### Selecting from crystals that contain manganese by formation energy

We have 12 crystals that contain manganese and want one with a formation energy of −0.2222 eV/atom, within 0.0100 eV/atom. The formation energy is calculated for one candidate at a time, with PBEsol using VASP.

We begin with what is already known. Earlier calculations provide the mean nearest-neighbour distance for every candidate, and these values are collected here.

| candidate | mean nearest-neighbour distance (Å) |
|---|---|
| Mn2Ni5Pd (Pmmm) | 2.4881 |
| MnHgTe2 (Pmmm) | 2.9325 |
| MnGe2 (I4/mcm) | 2.5106 |
| Mn4BC (P4/mcc) | 2.0756 |
| Mn3CdGe2 (P6/mmm) | 2.4891 |
| Mn2FeCoNi2Pt2 (P4mm) | 2.5175 |
| MnZnS2 (R3m) | 2.3375 |
| MnFe2Ni2Pt3 (Cmmm) | 2.5879 |
| MnHg3 (P4/mmm) | 2.9904 |
| MnGa3Co3Pb (R3) | 2.4284 |
| MnZn3 (Cu3Au type) | 2.6419 |
| Mn3Al2Co3 (P-4m2) | 2.4756 |

For crystals that contain manganese, a larger mean nearest-neighbour distance has mostly gone together with a higher formation energy in earlier results. We use this to decide which candidate to try.

1. Our first choice is MnHgTe2, and its formation energy turns out to be 0.0359 eV/atom.
2. This is too high, so a crystal with a smaller mean nearest-neighbour distance comes next: MnZn3, with 2.6419 Å. It gives −0.0159 eV/atom.
3. Too high. MnGa3Co3Pb, with a smaller mean nearest-neighbour distance of 2.4284 Å, comes next. It yields −0.0057 eV/atom.
4. MnGa3Co3Pb does not behave as the rule of thumb predicts, since its result moved away from the target. So other factors besides the mean nearest-neighbour distance play a part, and the search continues. Since the value exceeds the target, we turn to a crystal with a smaller mean nearest-neighbour distance, Mn4BC (2.0756 Å). Its result is −0.2276 eV/atom.

With this result the search ends: this crystal is the one that was looked for.